## How the biaxial strain in the (100) plane can be chosen to give Ti4NiP (P4/mcc) a required volume per atom

This section shows how the biaxial strain in the (100) plane needed for a volume per atom of 14.62 Å³ in Ti4NiP (P4/mcc) can be found by calculation. We accept a deviation of 0.02 Å³ and use PET-OMat-S in UPET. The calculations can be carried out only at the following settings: -1.5, -0.75, 0, +0.75 and +1.5 %.

At 0 %, the calculated value is 14.73 Å³. Our result is too high, and we use what is known to decide the next step. As stretching a crystal usually gives it more volume, the appropriate setting is -1.5 %. With it we obtain 14.51 Å³.

A linear estimate from the last two runs places the target near -0.75 %. The closest setting we can use is -0.75 %, and there the result is 14.62 Å³. With this result the target is met within the tolerance. In total the search required three runs.